## Which strain along [100] under uniaxial stress gives AlGa2InAs4 (P-4m2) the wanted volume per atom

At what strain along [100] under uniaxial stress does the volume per atom of AlGa2InAs4 (P-4m2) come to 22.97 Å³ within 0.02 Å³? I determined this with PET-OMAD-S+D3(BJ) calculations in UPET. The available runs cover -3.6, -2.4, -1.2 and 0 % and nothing in between.

I start at -1.2 % and get 23.23 Å³. With the value too high, I used what is known from physics: stretching a crystal usually gives it more volume. That pointed me to -3.6 %, and the run gave 22.96 Å³. That is close enough, so no further runs were needed. By interpolation between runs, the value would be exactly 22.97 Å³ at about -3.51 %.